The aim was to find which of 12 crystals that contain palladium had a density of 11.569 g/cm³, within 0.200 g/cm³. The density was calculated with SevenNet-0 in SevenNet, one candidate at a time.

For all candidates, the mean atomic mass had been known in advance:

```
candidate	mean atomic mass (u)
PdPt5SiGe2 (Amm2)	139
NiPdPb (P4/nmm)	124
KInPd (half-Heusler)	87
Ag2PdO2 (Immm)	71
Co3Pd2 (I4/mmm)	78
Li2AgAuPd2O4 (Pmm2)	60
PdSb2 (Pa-3)	117
FeCo3Ni3Pd (P-4m2)	64
Co2PdPt (Pmmm)	105
Co3PdSi4 (R3)	49
NiPdRu2Si4 (Pm)	60
MnPd2Sb (Heusler)	97
```

The choice of candidates followed earlier results for crystals that contain palladium, in which a higher mean atomic mass mostly came with a higher density.

The search started with NiPdRu2Si4, for which the result was 7.316 g/cm³. The result fell short of the target, and MnPd2Sb, whose mean atomic mass was 97 u, was chosen for its higher mean atomic mass. It gave 9.515 g/cm³. A straight line through the last two results put the target at a mean atomic mass of about 132 u. Of the remaining candidates, PdPt5SiGe2 (139 u) came nearest and gave 14.876 g/cm³. Following a straight line through the two latest results, the target lay at a mean atomic mass of about 113 u. PdSb2, at 117 u, was the nearest of those left and gave 8.181 g/cm³. The linear estimate from the last two results pointed to a mean atomic mass of about 128 u, and NiPdPb, whose mean atomic mass was 124 u, came closest of the remaining crystals. It gave 11.700 g/cm³. This crystal was the one sought, and no further candidates were examined.